The question was at which biaxial strain in the (0001) plane the maximum zone-centre phonon frequency without LO shift of MoS2 (P6_3/mmc) came to 465.7 cm⁻¹, within 0.7 cm⁻¹. This was answered by PBE+D3(BJ) calculations in the unnamed code. Only the settings -1.6, -0.8, 0, +0.8 and +1.6 % were available for runs.

Run 1 was made at 0 % and gave 469.1 cm⁻¹.
Too high. With only one point the direction was not known, so a second run followed at +0.8 %, giving 465.6 cm⁻¹.
The result lay within the tolerance, so the search stopped there.